The search covers 11 films with (110) faces, looking for an ionisation energy of 5.780 eV give or take 0.100 eV. Each candidate is calculated in turn, with PBE in VASP 6.6.1. Each candidate has a known mean nearest-neighbour distance from earlier calculations. They are as follows.

| candidate | crystal structure | film | mean nearest-neighbour distance (Å) |
|---|---|---|---|
| BP(110) | zinc blende | 6.4 Å | 1.916 |
| Pb3SeS2(110) | I4/mmm | 6.1 Å | 2.758 |
| AgIO4(110) | I-42m | 14.7 Å | 1.899 |
| LiBO2(110) | I-42d | 4.5 Å | 1.523 |
| ZrCoSb(110) | half-Heusler | 8.6 Å | 2.524 |
| LiI(110) | rock salt | 17.0 Å | 2.847 |
| AlSb(110) | zinc blende | 13.1 Å | 2.686 |
| In3As2P(110) | – | 13 Å, P at the surface | 2.622 |
| SiGeO4(110) | C222_1 | 15.2 Å | 1.653 |
| BN(110) | – | 9 Å, B at the surface | 1.526 |
| SrCa2BiP(110) | P4/mmm | 12.3 Å | 2.931 |

Earlier results for films with (110) faces show that those with a larger mean nearest-neighbour distance mostly have a lower ionisation energy. This guides the choice here, though the rule is drawn from films with (110) faces only.

The first candidate is Pb3SeS2(110), with an ionisation energy of 4.448 eV. Too low. The next candidate should have a smaller mean nearest-neighbour distance, so ZrCoSb(110) (2.524 Å) is tried. It gives 3.987 eV. Against the rule of thumb, ZrCoSb(110) ends up further from the target. Clearly mean nearest-neighbour distance is not the only factor. The search goes on. Since the value is too low, AgIO4(110) is chosen for its smaller mean nearest-neighbour distance of 1.899 Å. Its result is 6.764 eV. That is too high, so next comes a crystal with a larger mean nearest-neighbour distance: BP(110), at 1.916 Å. It gives 5.767 eV. The crystal matches the target of 5.780 eV, so no further crystals need checking.